We look for the biaxial strain in the (001) plane that brings the band gap of HBr (Cmc2_1) to 4.651 eV within 0.010 eV, calculating with PBEsol+D3(BJ) in GPAW. The structures used here had been relaxed beforehand with a different method, r2SCAN+D3(BJ). Calculations are available only at the following settings: -2.4, -1.2, 0, +1.2 and +2.4 %.

At 0 %, the starting point, the calculation gives 4.711 eV. This is too high. One run does not show which way to move, so a second run is made at -2.4 %. It gives 4.600 eV.

From the last two results a linear estimate of -1.3 % follows. The nearest available setting to this is -1.2 %, which gives 4.656 eV. The result lies close enough to the target of 4.651 eV, and the search stops after three runs.